### Finding the strain along [010] under uniaxial stress that gives InPO4 (Pnma) the wanted volume per atom

This search concerns InPO4 (Pnma). We want the strain along [010] under uniaxial stress at which its volume per atom is 12.064 Å³, within 0.010 Å³. All runs use LDA in CP2K. The available settings are -2.4, -1.2, 0, +1.2 and +2.4 %. No other values can be used.

Run 1 is at 0 %. We get 12.127 Å³. The current value is too high. Because stretching a crystal usually gives it more volume, the next setting is -1.2 %. This run gives 12.060 Å³. This lies within the tolerance. The search took two runs. By interpolation between the runs, the value 12.064 Å³ lies at about -1.13 %.